The goal: among 13 crystals that contain selenium, find a band gap of 1.85 eV. Within 0.05 eV is fine. The band gap comes from PBE0@PBE, run in GPAW, candidate by candidate. One thing to know: the crystal structures came from an earlier relaxation with r2SCAN+D3(BJ). Here's the mean atomic mass of each candidate. That part is known already.

```
candidate,mean atomic mass (u)
Ga4Te3Se (P3m1),92.58
Ga4TeSe3 (Cm),80.43
GaIn3Se4 (P3m1),91.26
Zr2Se3S (Cm),75.24
Al5Ga2InTe3Se5 (Pm),72.93
Bi2As4Te8Se (Cm),121.16
Bi2Se3 (R-3m),130.97
Ga8TeSe6S (Cm),74.45
As2SeS2 (I4_1md),58.59
Mo4Te3SeS4 (Pm),81.15
InSe (P-6m2),96.90
Mo4Te2SeS5 (Cm),73.19
GaSe (P-6m2),74.35
```

For crystals that contain selenium, a higher mean atomic mass mostly goes with a smaller band gap. That is what earlier results show. So it guides our choice. For Bi2Se3, the band gap is 1.26 eV. That's our starting point. Too low. So next we want a lower mean atomic mass. That's InSe, at 96.90 u. It gives 1.70 eV. The straight line through the last two results hits the target near 85.29 u in mean atomic mass. Of the crystals left, Mo4Te3SeS4 is nearest, with 81.15 u. It comes out at 1.87 eV. That matches 1.85 eV. This is the one. It took three runs.